**Screening crystals that contain calcium for one particular Debye temperature**

The task is to find, among 14 crystals that contain calcium, one with a Debye temperature of 123.42 K, give or take 6.00 K. Each candidate is calculated in turn with PET-MAD-S 1.6 in UPET.

The mean atomic mass of each candidate is known in advance, as the table shows:

| candidate | structure | mean atomic mass (u) |
|---|---|---|
| CaSn3Se4 | Pm-3m | 89.0 |
| CaSnNCl | R3m | 52.1 |
| Ca3AsI3 | Pm-3m | 82.3 |
| Ca2ZnAg | Amm2 | 63.4 |
| Ca2Bi | I4/mmm | 96.4 |
| CaZn2BiP | Pmmm | 82.2 |
| CaLa2Se4 | I-42d | 90.5 |
| Ca3SbCl3 | Pm-3m | 49.8 |
| CaPbF4 | R-3m | 53.9 |
| Ba7CaPb16 | Pm | 179.9 |
| CaHfZnIr | F-43m | 119.0 |
| Ca2Au3PdSi4 | C222 | 89.0 |
| CaCuAs | P4/nmm | 59.5 |
| Ca12As3PN4 | Pm | 39.6 |

The choice of candidates draws on a trend seen in crystals that contain calcium. There, a higher mean atomic mass mostly goes with a lower Debye temperature.

The first candidate is Ca12As3PN4. Its Debye temperature comes out at 442.84 K. The result is too high. The next pick is CaHfZnIr, with a higher mean atomic mass of 119.0 u. It returns 199.48 K. This is above the target. A candidate with a higher mean atomic mass should help, and Ba7CaPb16 has one, at 179.9 u. Its result is 120.96 K. The result falls within the tolerance. This is the crystal the search set out to find.